The question is which of 15 crystals that contain tungsten has a density of states near the Fermi level of 1.347 states/eV per atom, within 0.050 states/eV per atom. The density of states near the Fermi level is calculated with WC in Elk, one candidate at a time. The crystal structures were relaxed beforehand with PBEsol, not with the method used for these values. The table below gives the known mean atomic mass of each candidate.

| candidate | mean atomic mass (u) |
|---|---|
| WC (wurtzite) | 97.9 |
| NbWCN (P3m1) | 75.7 |
| TiWN2 (P4/mmm) | 64.9 |
| WMoN2 (Pmc2_1) | 77.0 |
| WP (wurtzite) | 107.4 |
| WP (zinc blende) | 107.4 |
| Hf2W (Cmmm) | 180.3 |
| TiWN2 (P-6m2) | 64.9 |
| CuRuW2 (I4/mmm) | 133.1 |
| Zr2W (Cmmm) | 122.1 |
| TaW (Cmmm) | 182.4 |
| WSi2 (I4/mmm) | 80.0 |
| NbWCN (Pmm2) | 75.7 |
| TiW4 (R-3m) | 156.6 |
| WP (rock salt) | 107.4 |

What helps in picking candidates is that, for crystals that contain tungsten, earlier results mostly pair a higher mean atomic mass with a higher density of states near the Fermi level.

1. Starting with WP (wurtzite), the result is 0.635 states/eV per atom.
2. To bring the value up, the next candidate needs a higher mean atomic mass. That is Hf2W, with 180.3 u, which gives 1.326 states/eV per atom.

So this crystal is the one, found after two runs.